For ScGa3 (Cu3Au type), the task is to find the biaxial strain in the (111) plane at which the mean nearest-neighbour distance equals 2.8533 Å to within 0.0040 Å. The runs below are PBEsol calculations done in the unnamed code. The runs can only be made at the following settings: -2.25, -1.5, -0.75 and 0 %.

A first calculation at 0 % yields 2.8649 Å. To correct a value that is too high, we use the fact that stretching a crystal usually moves its atoms apart. This leads to -1.5 %, and the run gives 2.8219 Å. A straight line through the last two runs reaches the target at about -0.40 %. The nearest available setting is -0.75 %, which gives 2.8434 Å. Neither -0.75 % nor 0 % gives a result within the tolerance, although 2.8533 Å lies between their results and no setting exists between them. Of the two, -0.75 % is closer, with 2.8434 Å. If we draw a straight line between the two results, it meets the target at about -0.40 %.